Which of 12 crystals of space group P3m1 has an elastic constant C11 of 100 GPa, within 10 GPa? Candidates are calculated one by one with PET-OMat-S in UPET 0.3.1. For each candidate, volume per atom is already known from earlier calculations:

```
candidate    volume per atom (Å³)
Si3Ge                      21.147
NiAuSnSb                   20.447
AlGa3Sb2As2                26.987
TaGe2B                     17.446
HfTa2SiC2                  13.631
Fe3Ni2Pt                   12.273
MgHg3Te2Se2                33.079
Al6As5P                    23.081
Si12SnC3                   17.052
Mg2HgTe3                   35.305
MgZn3Te2Se2                27.581
NiCu3Pt                    13.729
```

Among crystals of space group P3m1, earlier results link a larger volume per atom to a lower elastic constant C11 in most cases. The search uses this to pick the next candidate.

Starting with NiAuSnSb, the elastic constant C11 comes out as 130 GPa. The result is above target, so Al6As5P, with a larger volume per atom of 23.081 Å³, is next. It gives 131 GPa. Al6As5P goes the wrong way. Volume per atom alone does not decide the outcome. Result too high. Next candidate AlGa3Sb2As2, volume per atom 26.987 Å³, larger than before. Result 93 GPa. That matches the target of 100 GPa, so this crystal is the answer. Search closed after three runs.